To find which of 10 films with (010) faces that contain silicon has a work function of 4.63 eV within 0.03 eV, I calculated the candidates one by one with r2SCAN in the unnamed code.

Earlier calculations provide the mean nearest-neighbour distance for each candidate, as listed in the following table.

\begin{tabular}{lrrr}
\hline
candidate & crystal structure & film & mean nearest-neighbour distance (Å) \\
\hline
ScNbSi2(010) & Pmc2\_1 & 5.2 Å & 2.522 \\
ZrTiSi4(010) & Amm2 & 7.2 Å & 2.485 \\
HfVSi4(010) & Amm2 & 5.4 Å & 2.480 \\
Zr3RuW2Si3(010) & – & 12 Å, Si at the surface & 2.591 \\
TiTaSi4(010) & Amm2 & 3.5 Å & 2.443 \\
CoNiSiGe(010) & Pmn2\_1 & 5.3 Å & 2.298 \\
TiWSi2(010) & – & 8 Å, W at the surface & 2.635 \\
Ti2SiGe(010) & C2/m & 5.4 Å & 2.627 \\
WMoSi3Ge(010) & Amm2 & 6.8 Å & 2.537 \\
PdSi(010) & Pnma & 13.8 Å & 2.407 \\
\hline
\end{tabular}

Earlier results for films with (010) faces that contain silicon show that those with a larger mean nearest-neighbour distance mostly have a smaller work function. I used this to guide the choice of the next candidate.

The first candidate is PdSi(010), whose work function comes out as 4.71 eV. To bring the result down, I turned to TiTaSi4(010), which has a larger mean nearest-neighbour distance of 2.443 Å. Its result is 4.72 eV. Contrary to expectation, TiTaSi4(010) ends up further from the target, a reminder that the mean nearest-neighbour distance is not all that counts. I continued from this point. To bring the result down, I turned to HfVSi4(010), which has a larger mean nearest-neighbour distance of 2.480 Å. Its result is 4.63 eV. This crystal is therefore the one I was looking for.